**Tuning the volume per atom of Ge3SnO8 (C2/m) by strain along [001] under uniaxial stress**

Runs with rigid-ion Morse in LAMMPS 22 Jul 2025 are used to find the strain along [001] under uniaxial stress at which Ge3SnO8 (C2/m) reaches a volume per atom of 9.959 Å³. A deviation of up to 0.004 Å³ is accepted. Runs are possible only at -1, -0.5, 0, +0.5 and +1 %.

At +0.5 %, the first run yields 10.019 Å³. The value so far is too high. We know that stretching a crystal usually gives it more volume. This points to 0 % as the next setting. It gives 9.999 Å³. The last two runs, joined by a straight line, hit the target near -1.00 %. The closest available setting is -1 %, which gives 9.959 Å³. This is close enough to the target of 9.959 Å³. The search is complete.